## The biaxial strain in the (001) plane that gives FeF3 (ReO3 type) a chosen density

At which biaxial strain in the (001) plane does the density of FeF3 (ReO3 type) reach 3.20 g/cm³? A deviation of 0.01 g/cm³ is allowed. The runs use PBEsol in GPAW. The settings at which a calculation may be performed are restricted to -0.8, 0, +0.8 and +1.6 %.

The search begins at +0.8 %. There the value is 3.16 g/cm³. So far the result was too low. It is known that stretching a crystal usually lowers its density. That pointed to 0 % as the next setting. The run gave 3.20 g/cm³. The value is close enough to the target. No further runs are needed.